## Picking a crystal by its mean nearest-neighbour distance from among crystals that contain iodine

Among 13 crystals that contain iodine, I looked for a mean nearest-neighbour distance of 1.86 Å to within 0.04 Å, calculating one candidate at a time with PBE in the unnamed plane-wave code. I started from the known mean atomic mass of each candidate:

```
candidate            mean atomic mass (u)
Cs2LiPb3I9 (P-3m1)                    136
Cs2Pb2I5Br (I4/mmm)                   139
BaI2 (Pnma)                           130
SnAs2H5CI3 (Amm2)                      56
Mn2PI (Cm)                             67
AgI (wurtzite)                        117
CuI (wurtzite)                         95
Cs2Cd2I3Cl3 (P-4m2)                    98
GeI2 (rutile)                         109
Sc2Ni2I3N3 (P-6m2)                     63
Cs2SnI6 (Fm-3m)                       127
AuTe2I (Pmma)                         145
Cs2SnPbI6 (P4/mmm)                    135
```

Earlier results for crystals that contain iodine show that those with a higher mean atomic mass mostly have a larger mean nearest-neighbour distance, and I used this to guide my choice. I began with BaI2 and got 3.54 Å. The result is above the target, so I picked SnAs2H5CI3, whose mean atomic mass is lower at 56 u. It gives 1.86 Å. So this is the crystal the search was meant to find.